### Crystals of space group P-6m2: screening by formation energy

The question here is which of the 9 crystals of space group P-6m2 comes to a formation energy of -1.7198 eV/atom, to within 0.0500 eV/atom. Calculations are done one candidate at a time, with SevenNet-0+D3(BJ) in SevenNet 0.13.0. The candidates and their volumes per atom, as obtained in earlier calculations, are as follows:

```
candidate	volume per atom (Å³)
TiSiO4	20.781
Al2SeS	22.791
WMoSe2S2	18.622
WMoSe4	20.116
SiCO4	13.578
WMoTe2Se2	22.148
GaTe	30.006
MoTeSe	22.156
RbCdCO3F	14.835
```

For crystals of space group P-6m2, earlier results link a larger volume per atom to a higher formation energy in most cases, so candidates were chosen with this in mind.

Starting with Al2SeS, the calculated formation energy is -0.7831 eV/atom.

As the result exceeds the target, the next candidate has a smaller volume per atom. WMoSe2S2 (18.622 Å³) yields -0.8378 eV/atom.

The value is above the target, so SiCO4 is chosen for its smaller volume per atom of 13.578 Å³. Its result is -1.7217 eV/atom.

As this is close enough to the target of -1.7198 eV/atom, no further crystals were examined.